At which biaxial strain in the (010) plane does the strain normal to the plane of Zn2NiCu (Pmmm) come to 2.090 %, within 0.500 %? This was answered with vdW-DF-cx calculations in SIESTA. Runs were possible only at -2.4, -1.2, +1.2 and +2.4 %.

The search started at -2.4 %, which gave 4.408 %. The last value came out too high. As a crystal that is stretched in a plane usually gets thinner across it, the appropriate side was clear, and +1.2 % produced -2.327 %. A straight line through the last two runs reached the target at about -1.2 %. The nearest available setting, -1.2 %, gave 2.195 %. The result fell inside the tolerance, so no further runs were made. The search took three runs.